The strain along [11-20] under uniaxial stress at which TaB2 (P6/mmm) has a volume per atom of 9.009 Å³ (tolerance 0.008 Å³) is determined from a series of r2SCAN calculations with the unnamed plane-wave code. Calculations are available only at -3.6, -2.4, -1.2 and 0 %.

Run 1: −3.6 %, result 8.951 Å³. It is known that stretching a crystal usually gives it more volume. As the value so far is too low, the search continued with −1.2 %. The result was 9.057 Å³. The straight line through the previous two results meets the target at roughly −2.3 %, so the next run is at −2.4 %, the closest setting available. It gives 9.005 Å³. The deviation from the target 9.009 Å³ is within the tolerance, so the search stops here.